Calculations with PBE in VASP 6.6.1 were used to find the thickness of a film with (100) faces at which CoNiSi2 (Pmn2_1) attains a density of states near the Fermi level of 0.49 states/eV per atom, within 0.01 states/eV per atom. Results can be obtained at 4.8, 6.3, 7.9 and 9.5 Å, and at no other settings.

The calculation at 9.5 Å, the first of the series, gave 0.43 states/eV per atom. Since the first run, at the outermost setting, gave too low a value, only one direction was left open. Accordingly, 6.3 Å was examined next, and 0.52 states/eV per atom was obtained. With the target enclosed by the runs at 6.3 Å and 9.5 Å, the setting 7.9 Å was chosen in between. It yielded 0.49 states/eV per atom. This result is within the tolerance, so the search was concluded.